Locating a required maximum zone-centre phonon frequency without LO shift among crystals of space group P-4m2

The question is which of 17 crystals of space group P-4m2 has a maximum zone-centre phonon frequency without LO shift of 572 cm⁻¹, within 20 cm⁻¹. The maximum zone-centre phonon frequency without LO shift is calculated for one candidate at a time with r2SCAN in the unnamed code. The following table gives, for each candidate, the volume per atom taken from earlier calculations.

```
candidate    volume per atom (Å³)
CdZnS2                     22.313
Zn3CdO4                    12.787
ZnCdO2                     13.858
In2O3                      14.066
GaAlP2                     20.418
AlGaIn2P4                  22.933
Si3Ge                      20.723
GeSn4C3                    18.765
Al2BiAs                    27.198
InAuSb2                    32.074
Al3AgAs2Se2                23.797
Zn3CdSe4                   24.152
Al2SbAs                    26.045
Zn3CdS4                    20.903
SiGe3                      22.042
Cd4Te3Se                   33.560
In3AsP2                    26.638
```

The choice of the next candidate is guided by earlier results for crystals of space group P-4m2, in which a larger volume per atom is mostly accompanied by a lower maximum zone-centre phonon frequency without LO shift.

The search starts with InAuSb2, for which the calculation gives 163 cm⁻¹. To bring the result up, a candidate with a smaller volume per atom is needed. The next calculation is for In2O3, with a volume per atom of 14.066 Å³, and gives 623 cm⁻¹. To bring the result down, a candidate with a larger volume per atom is needed. The next calculation is for GeSn4C3, with a volume per atom of 18.765 Å³, and gives 574 cm⁻¹. With this result inside the tolerance, the search identifies this crystal as the one sought.